The task is to find the share of Pd replaced by Au at which the shear modulus of Pd (fcc) reaches 29.1 GPa, within 0.9 GPa. PET-MAD-S 1.6 calculations in UPET provide the answer. The available runs cover 0, 25, 50, 75 and 100 % and no settings in between.

At 50 %, the first run yields 37.9 GPa. That lies above the target. One run cannot show which way to move, so the next run goes to 25 % and gives 38.1 GPa. The change goes the wrong way. The next run, at 100 % on the other side, gives 22.1 GPa. A straight line through the last two runs reaches the target at about 67 %. The nearest available setting is 75 %, which gives 28.8 GPa. The target is met at 75 %, where the value is 28.8 GPa. The search uses four runs.